This search looks for a crystal with an electron affinity of 5.49 eV, within 0.10 eV, among 11 films that contain oxygen. The electron affinity is calculated with PBE0@PBE in GPAW, one candidate at a time. The crystal structures were relaxed beforehand with PBE.

Earlier calculations give the band gap for every candidate. They are listed below.

```
candidate        crystal structure                   film  band gap (eV)
YTaO4(010)                    P2/c                 11.1 Å          6.771
In2O3(10-11)                  R-3c                  9.2 Å          2.938
Sr2HfO4(010)                  Pbam                 15.5 Å          4.995
YClO(100)                   P4/nmm                  3.9 Å          7.280
LaLu2YO6(11-20)                  –  8 Å, Y at the surface          4.921
HfSiO4(110)                  F-43m                  8.7 Å          3.233
ZnO(110)               zinc blende                  6.5 Å          3.701
TaNbO5(010)                     Cm                  7.7 Å          5.052
LiTaO3(11-20)                  R3c                 10.4 Å          5.973
Bi2SeO2(101)                I4/mmm                 11.2 Å          2.746
LaLuO3(11-20)                 P3m1                  3.8 Å          5.181
```

In earlier results for films that contain oxygen, the band gap and the electron affinity mostly move in opposite directions. Candidates with a larger band gap are therefore expected to have a smaller electron affinity. This guides the choice.

LiTaO3(11-20) is calculated first. It gives 2.27 eV.

The target is higher than this result. The next choice is In2O3(10-11), whose band gap is smaller, at 2.938 eV. It gives 5.45 eV.

The target of 5.49 eV is met by this crystal. The search stops after two runs.